The question is which of 10 films that contain nitrogen has a band gap of 2.470 eV, within 0.090 eV. I calculate the band gap for one candidate at a time with PBE in SIESTA. Before starting, I collect the known mean nearest-neighbour distance of each candidate from earlier calculations in a table.

\begin{tabular}{lrrr}
\hline
candidate & crystal structure & film & mean nearest-neighbour distance (Å) \\
\hline
La2Si3N4O3(100) & P-42\_1m & 7.8 Å & 1.77 \\
WN(11-20) & WC type & 10.0 Å & 2.16 \\
MoN(11-20) & WC type & 7.2 Å & 2.13 \\
Ga2AsN(11-20) & P3m1 & 7.3 Å & 2.07 \\
Zr3N2(0001) & R-3c & 7.8 Å & 2.16 \\
AlGaAsN(11-20) & P3m1 & 3.6 Å & 1.99 \\
Zr2TiN3(001) & I4/mmm & 6.8 Å & 2.18 \\
BN(110) & zinc blende & 11.5 Å & 1.54 \\
GaInN2(11-20) & – & 7 Å, Ga at the surface & 1.96 \\
Y2ScGaN4(11-20) & – & 8 Å, Ga at the surface & 2.06 \\
\hline
\end{tabular}

Guide for the search: among films that contain nitrogen, earlier results show that a larger mean nearest-neighbour distance mostly comes with a smaller band gap.

I start with AlGaAsN(11-20). Its band gap comes out as 2.227 eV. Too low. The next candidate has a smaller mean nearest-neighbour distance: GaInN2(11-20) (1.96 Å). The result is 0.988 eV. The result for GaInN2(11-20) moved away from the target, against the rule of thumb. The mean nearest-neighbour distance is clearly not all that counts. I continue the search. With the result below the target, I go to a smaller mean nearest-neighbour distance and calculate BN(110) (1.54 Å). It gives 2.497 eV. That matches the target of 2.470 eV within the tolerance, and I stop after three runs.